The question is at which share of S replaced by Se the ionisation energy of HfS2 (single layer) reaches 5.787 eV, within 0.040 eV. Calculations with PBE in PySCF 2.15.1 answer it. Runs are available only at 0, 16.7, 83.3 and 100 %.

The search starts at 100 %. The result is 5.702 eV.

The starting setting was the most extreme one available. Its value fell short of the target. Settings on the far side do not exist, so the search moved the other way. With 83.3 %, the value is 5.810 eV. This is within the tolerance of the target, so the search stops.